We seek the strain along [001] under uniaxial stress at which PdPtSiGe (Pm) has a volume per atom of 15.61 Å³ (tolerance 0.01 Å³). The volume per atom is calculated with r2SCAN, using GPAW. Restrict the search to -3.6, -2.4, -1.2 and 0 %, since these are the only settings at which runs can be carried out.

The first run, at 0 %, gives 15.67 Å³.

So far the result is too high, and stretching a crystal usually gives it more volume. This points to -2.4 %, where we obtain 15.55 Å³.

Linearly, the target would lie at about -1.2 %. The closest setting available is -1.2 %. It gives 15.61 Å³.

That is close enough to the target, so we stop here.